The linear thermal expansion coefficient at 300 K of 8 crystals with the antifluorite structure is calculated one by one with PBE (VASP) until one reaches 26.16 ×10⁻⁶/K within 0.60 ×10⁻⁶/K.

Known values of formation energy from previous calculations, per candidate:

| candidate | formation energy (eV/atom) |
|---|---|
| Li2S | −1.354 |
| Ir2P | −0.401 |
| Na2S | −1.073 |
| Ru2P | −0.313 |
| Al2Cu | −0.180 |
| Al2Au | −0.441 |
| Al2Pt | −0.892 |
| Be2B | 0.041 |

Previous results for crystals with the antifluorite structure: higher formation energy, mostly smaller linear thermal expansion coefficient at 300 K. Used to order the candidates.

First candidate: Be2B. Linear thermal expansion coefficient at 300 K: 8.38 ×10⁻⁶/K. To bring the result up, Na2S is calculated next, with a lower formation energy of −1.073 eV/atom. It gives 26.34 ×10⁻⁶/K. This crystal fits. No further candidates checked.